The question is which of 13 crystals that contain aluminium has a minimum direct gap of 2.16 eV, within 0.10 eV. Candidates were calculated one after another with PBEsol0 using the unnamed plane-wave code. The structures used had been relaxed beforehand with PBEsol.

For all candidates, the mean atomic mass is known in advance, as listed below.

| candidate | structure | mean atomic mass (u) |
|---|---|---|
| Sc4AlGaN6 | C2/m | 30 |
| ScAlGa4In2Se12 | P1 | 76 |
| ScAlN2 | P4/mmm | 25 |
| YScAl2O6 | I-42m | 28 |
| BaAlBO3F2 | P-62c | 33 |
| InAlN2 | Cm | 42 |
| LaScAl2O6 | I-42m | 33 |
| Al4InN5 | R-3m | 29 |
| AlInO3 | P6_3/mmc | 38 |
| AlIn4As3P2 | I-4m2 | 77 |
| AlGa5N6 | R3 | 38 |
| YAlN2 | P4/mmm | 36 |
| InAlN2 | P4/mmm | 42 |

Earlier results for crystals that contain aluminium show that those with a higher mean atomic mass mostly have a smaller minimum direct gap. This relation was used to guide the choice of candidates.

A value of 5.31 eV was obtained for the first candidate, Al4InN5.

As the value exceeded the target, InAlN2 (Cm), whose mean atomic mass is higher at 42 u, was calculated next and gave 3.00 eV.

A crystal with a higher mean atomic mass was needed after this high value, and ScAlGa4In2Se12, at 76 u, was calculated, giving 2.10 eV.

This crystal was therefore identified as the one sought, after three runs.